Selecting one of the crystals of four elements by its volume per atom

Among 9 crystals of four elements, we look for a volume per atom of 11.62 Å³. A deviation of up to 0.80 Å³ is accepted. Candidates are calculated one by one with MACE-MPA-0, using MACE 0.3.16. For every candidate, we already know the mean atomic mass:

| candidate | mean atomic mass (u) |
|---|---|
| BaFe2BiP (I4mm) | 97.8 |
| Sr4Bi2PN (Amm2) | 101.7 |
| AlGaAsP (Pmc2_1) | 50.7 |
| BaNbNO2 (P4mm) | 55.2 |
| Ta2NbV3N6 (P-6) | 57.6 |
| SiGe5SnC5 (Pm) | 47.5 |
| In2CdTe2Se2 (Fmm2) | 107.9 |
| LiGaAs2O7 (C2) | 30.8 |
| K2ZrNiO4 (F-43m) | 36.5 |

Earlier results for crystals of four elements give a useful rule. A higher mean atomic mass mostly comes with a larger volume per atom. So the mean atomic mass guides the choice.

The first candidate is Sr4Bi2PN. Its volume per atom comes out at 31.56 Å³. Since the result is too high, we choose a crystal with a lower mean atomic mass. This is LiGaAs2O7, at 30.8 u. Its result is 11.94 Å³. So this is the crystal we were looking for.